Among 12 crystals that contain oxygen, a crystal with a maximum lasting d-shell moment of 2.83 μB within 0.20 μB is sought. The maximum lasting d-shell moment is obtained for one candidate after another from PBEsol+DMFT calculations in w2dynamics. The crystal structures used here had previously been relaxed with PBEsol. The calculations assume a paramagnet at 600 K.

The table below lists the maximum instantaneous d-shell moment of each candidate, as known from earlier calculations.

```
candidate	max. instantaneous moment of a d shell (μB)
MoPbO3 (cubic perovskite)	1.8
BaCu3O4 (Cmmm)	0.9
CoO (rock salt)	2.9
Cd5CuO6 (P31m)	1.0
CdCoO2 (P4/mmm)	2.9
SrNiO2 (P4/mmm)	1.8
LaTiAl2O6 (P-3m1)	1.3
Ba2MnCu2Se2O2 (I4/mmm)	4.7
NbGe3O8 (Cmmm)	1.4
VZnO3 (Cmcm)	1.6
SrMoTeO6 (P312)	1.6
FeSbO3 (R3c)	4.7
```

Within crystals that contain oxygen, earlier results show a larger maximum lasting d-shell moment for most of those with a larger maximum instantaneous d-shell moment. This serves as a guide in choosing among the candidates. The initial candidate is NbGe3O8, which gives 0.20 μB. The result lies below the target, so CoO is taken next because of its larger maximum instantaneous d-shell moment of 2.9 μB. It gives 2.86 μB. After two runs, CoO is found to meet the target, with 2.86 μB.